## Search of crystals of space group I-4m2 for a wanted maximum zone-centre phonon frequency without LO shift

It was to be found which of 12 crystals of space group I-4m2 reaches a maximum zone-centre phonon frequency without LO shift of 284.9 cm⁻¹, within 20.0 cm⁻¹. For this, the candidates were calculated one at a time with r2SCAN, using the unnamed plane-wave code.

Earlier calculations have already provided the bulk modulus of every candidate. These values are listed here:

| candidate | bulk modulus (GPa) |
|---|---|
| PdPtGe | 175.46 |
| CdHg4S5 | 58.94 |
| WMoC | 314.28 |
| Cu2AgPt | 165.85 |
| HfTi2TaN4 | 302.05 |
| AlCu2Pt | 183.49 |
| ZrHf2TiN4 | 273.57 |
| VMoC | 218.65 |
| SrVNiAs2 | 69.99 |
| TiSi2C3 | 202.69 |
| Ta2Mo2CN | 283.56 |
| Li2ScInO4 | 113.92 |

The candidates were chosen with the help of earlier results for crystals of space group I-4m2, in which a higher bulk modulus mostly goes together with a higher maximum zone-centre phonon frequency without LO shift.

1. First, WMoC was calculated, with a result of 749.4 cm⁻¹.
2. The result exceeded the target, and Cu2AgPt, whose bulk modulus was 165.85 GPa, was chosen for its lower bulk modulus. It gave 209.2 cm⁻¹.
3. From a straight line through the last two results, a bulk modulus of about 186.65 GPa would be needed. AlCu2Pt, with 183.49 GPa, is the closest of those left and gave 287.2 cm⁻¹.

This crystal is therefore the one that was looked for, and the search was ended there.